# Finding the pressure that gives NbPb2BiO6 (P4/mmm) the mean nearest-neighbour distance we want

We want to find the pressure at which NbPb2BiO6 (P4/mmm) has a mean nearest-neighbour distance of 2.204 Å, give or take 0.001 Å. To get there, we run PBEsol in the unnamed plane-wave code. We can only run it at 0, 2, 4 and 6 GPa, so those are the settings to pick from.

First try: 2 GPa, which gives 2.214 Å. So far the result is too high. The physics helps here: pressure usually brings the atoms closer together. Following that, we pick 6 GPa, which comes out at 2.197 Å. A linear estimate based on the last two runs says about 4.4 GPa. The nearest setting we have is 4 GPa, giving 2.205 Å. So we're within the tolerance, and that ends the search.